Which of these 12 crystals of space group P3m1 has a minimum direct gap of 1.54 eV, within 0.20 eV? I calculate the minimum direct gap one candidate at a time, with HSE06@PBE in GPAW. I relaxed all crystal structures with PBE before these calculations. I already have the mean atomic mass for each candidate. It is listed here:

```json
[
  {"candidate": "Al2BN3", "mean atomic mass (u)": 18},
  {"candidate": "BeCdTeSe", "mean atomic mass (u)": 82},
  {"candidate": "BaSrCaMgGe2O8", "mean atomic mass (u)": 40},
  {"candidate": "MgCd3O4", "mean atomic mass (u)": 53},
  {"candidate": "Al3As2P", "mean atomic mass (u)": 44},
  {"candidate": "Si4PbC5", "mean atomic mass (u)": 38},
  {"candidate": "MgZn5Sn2Te8", "mean atomic mass (u)": 101},
  {"candidate": "Zn2Cd3HgSe6", "mean atomic mass (u)": 95},
  {"candidate": "Zn2Be2SeS3", "mean atomic mass (u)": 40},
  {"candidate": "CaBe2CS", "mean atomic mass (u)": 20},
  {"candidate": "Si3GeO8", "mean atomic mass (u)": 24},
  {"candidate": "YAl2Ga3N6", "mean atomic mass (u)": 36}
]
```

Earlier results for crystals of space group P3m1 show that those with a higher mean atomic mass mostly have a smaller minimum direct gap. I use this to choose candidates.

First candidate: Si4PbC5. Result: 1.81 eV. The result is above the target, so the next pick has a higher mean atomic mass. That is Al3As2P, with 44 u, and it gives 2.74 eV. The rule of thumb fails for Al3As2P: its result moved away from the target. The mean atomic mass alone is not enough. I continue. Since the target has been exceeded, MgCd3O4 is chosen for its higher mean atomic mass of 53 u, and it gives 1.41 eV. This crystal meets the target. Done after three runs.